Task: among 10 films with (010) faces that contain phosphorus, locate one whose ionisation energy lies within 0.030 eV of 5.112 eV. Each candidate gets its own PBEsol calculation in GPAW 26.7.0.

The mean nearest-neighbour distances of the candidates come from earlier calculations and are listed below.

```
candidate,crystal structure,film,mean nearest-neighbour distance (Å)
Al4AsP3(010),Cm,9.8 Å,2.3576
AlIn3As2P2(010),Cm,6.2 Å,2.4783
Sr3P4(010),Fdd2,8.6 Å,2.5720
In4AsP3(010),Cm,10.5 Å,2.5326
Al2AsP(010),Pmc2_1,13.6 Å,2.3851
Nb2AsP(010),Imm2,3.4 Å,2.4293
AlIn2Sb2P(010),Cm,8.8 Å,2.5204
Al5As3P2(010),Cm,7.9 Å,2.3741
Al2In3As2P3(010),Cm,8.2 Å,2.4249
Cd2AsP(010),–,"8 Å, P at the surface",2.4528
```

Within films with (010) faces that contain phosphorus, earlier results show that a larger mean nearest-neighbour distance mostly means a lower ionisation energy. The search relies on this rule for these crystals only. We begin the search at Al2AsP(010), which yields 5.365 eV. Above target, so a larger mean nearest-neighbour distance is next: Nb2AsP(010) (2.4293 Å) gives 4.919 eV. We fit a straight line to the last two results and find a mean nearest-neighbour distance of about 2.4102 Å. Among the rest, Al2In3As2P3(010) (2.4249 Å) is nearest. It gives 5.292 eV. The search ends with no match after three runs. Judging by the results and the guiding rule, the wanted mean nearest-neighbour distance lies between 2.4249 Å and 2.4293 Å, but the untried candidates offer nothing there. The best result remains 5.292 eV for Al2In3As2P3(010).